On the strain along [010] under uniaxial stress required for a chosen transverse strain in TaNb2VO10 (Pm)

At which strain along [010] under uniaxial stress does the transverse strain of TaNb2VO10 (Pm) reach 0.419 %, within 0.060 %? Calculations with PET-MAD-S 1.6 in UPET 0.3.1 are used to find out. No setting other than -2, -1, +1 and +2 % is available for a run.

A first calculation at +2 % yields -0.548 %. It is established that a crystal that is stretched in one direction usually shrinks across it. With the value so far too low, the search continues at -1 %. The result is 0.310 %.

The target has not yet been reached in this direction, so -2 %, further along, is tried next and gives 0.618 %. The target of 0.419 % falls between the results of the neighbouring settings -2 % and -1 %. Both results lie outside the tolerance, so no setting is found. Of the two, -1 % comes closest, with 0.310 %. Interpolating linearly gives about -1.4 %.